Reaching a set density in KLaHf2O6 (Fm-3m) by varying the pressure

Goal: find the pressure at which KLaHf2O6 (Fm-3m) has a density of 8.07 g/cm³ (±0.02 g/cm³). All runs used r2SCAN+D3(BJ) in the unnamed code. Runs are only available at 0, 3, 6, 9 and 12 GPa.

I started at 0 GPa and got 7.60 g/cm³.

Since pressure raises the density and the value so far is too low, 3 GPa is the next setting to try. It gives 7.73 g/cm³.

Drawing a straight line through the last two results gives about 10.8 GPa. At 12 GPa, the closest setting, the result is 8.06 g/cm³.

This is within the tolerance, and the search is done.